# Finding the pressure that gives GaB7N8 (Imm2) its target volume per atom

At which pressure does the volume per atom of GaB7N8 (Imm2) hit 9.360 Å³, within 0.020 Å³? We find out by running r2SCAN+D3(BJ) calculations in VASP 6.6.1. Keep in mind that the calculations can only be done at 0, 0.5, 1 and 1.5 GPa.

The first run, at 0.5 GPa, gives 9.598 Å³. So far the result is too high. We know that pressure lowers the volume per atom, so that points to 1 GPa as the next setting. It gives 9.475 Å³. The straight line through the two most recent runs hits the target around 1.47 GPa. At 1.5 GPa, the nearest available setting, we get 9.368 Å³. Good enough: it is inside the tolerance band around 9.360 Å³, so no further runs are needed.